# CdPb4SeS4 (Cm): solving for the share of S replaced by P that yields a given maximum gap near the Fermi level

We want to find the share of S replaced by P at which CdPb4SeS4 (Cm) has a maximum gap near the Fermi level of 0.332 eV, give or take 0.010 eV. The runs use PBEsol in Quantum ESPRESSO 7.5. You can choose from 0, 8.33, 12.5 and 25 %. Other settings cannot be run.

At 12.5 %, the first calculation comes out at 0.472 eV. We are above the target, but one run does not give us a slope. At 8.33 %, the next run gives 0.480 eV. Since the value moved away from the target, we switch direction and calculate at 25 %, which gives 0.336 eV. That is close enough to 0.332 eV, and the search ends after three runs.

For reference, here are all of the runs from this section in the order they were made.

| share replaced (%) | max. gap near the Fermi level (eV) |
|---|---|
| 12.5 | 0.472 |
| 8.33 | 0.480 |
| 25 | 0.336 |